At which strain along [001] under uniaxial stress does the band gap of SiGeO4 (Cmmm) come to 5.16 eV, within 0.03 eV? This is answered with calculations in GPAW, using HSE06@PBE. All structures had already been relaxed with PBEsol. This is a different method from the one used for the values. Calculations are available only at -2.4, -1.2, 0, +1.2 and +2.4 %.

The first run is at 0 %. It gives 5.04 eV. This value is too low. One run does not show which way to go. A second run is therefore made at −2.4 %. It gives 5.32 eV. A linear estimate from the last two runs puts the target near −1.0 %. The closest setting that can be used is −1.2 %. The run there gives 5.18 eV. The result lies within the tolerance. The search took three runs in total.